Target: a minimum direct gap of 3.765 eV for Si2GeN4 (P1), within 0.004 eV. Calculations with PBEsol in Quantum ESPRESSO 7.5 search over strain along [010] under uniaxial stress. Only the settings -0.5, 0, +0.5 and +1 % are available for runs.

The first run, at +1 %, gives 3.675 eV. The first run sat at the edge of the settings and fell short. Only one side is left to try. 0 % comes next and yields 3.737 eV. On a straight line through the last two points, the target lies at about −0.45 %. A run at the nearest setting, −0.5 %, gives 3.763 eV. The result lies within tolerance, and the search is complete after three runs.